Identifying a crystal with a set Debye temperature among crystals that contain tantalum

One at a time, 10 crystals that contain tantalum are calculated with r2SCAN+rVV10 in the unnamed plane-wave code until one gives a Debye temperature of 256.6 K within 10.0 K. For each candidate, the volume per atom from earlier calculations is shown below.

```
candidate,structure,volume per atom (Å³)
TaIr3,Cu3Au type,14.687
ScTaO4,Pnc2,11.552
TaCu3S4,P-43m,20.202
TaAlFe2,Heusler,12.520
TaCu3Te4,P-43m,25.682
TaCu3Se4,P-43m,22.106
Ba2TaAlO6,Fm-3m,12.563
TaSe2,Pa-3,21.299
TaB2,P6_3/mmc,9.694
TaAlPb2O6,Fm-3m,11.972
```

Guided by earlier results for crystals that contain tantalum, in which a larger volume per atom mostly accompanies a lower Debye temperature, the search picks candidates accordingly. For TaAlPb2O6, the first candidate, the calculated Debye temperature is 468.6 K. Next is TaCu3S4, whose volume per atom of 20.202 Å³ is larger. Its result is 284.0 K. Following a straight line through the last two results points to a volume per atom of roughly 21.424 Å³. The nearest candidate, TaSe2 with 21.299 Å³, gives 263.1 K. Since this agrees with the target of 256.6 K, the search ends with this crystal.